### Finding the strain along [110] under uniaxial stress that gives CaF2 (fluorite) a set band gap

We sought the strain along [110] under uniaxial stress at which the band gap of CaF2 (fluorite) reached 6.955 eV to within 0.004 eV, using LDA calculations in Elk. The structures had been relaxed beforehand with r2SCAN. The available runs covered -1.5, -0.75, 0, +0.75 and +1.5 % and no other settings.

At 0 %, the first result was 6.946 eV. The result fell short of the target. To find the direction, a second run followed at -1.5 %, which gave 6.966 eV. A linear estimate from the last two runs put the target near -0.68 %, so we ran at -0.75 %, the closest setting available. It gave 6.957 eV. The value was within the tolerance, which ended the search.

The following table records each run in the sequence in which it was performed.

```
strain (%)	band gap (eV)
0	6.946
-1.5	6.966
-0.75	6.957
```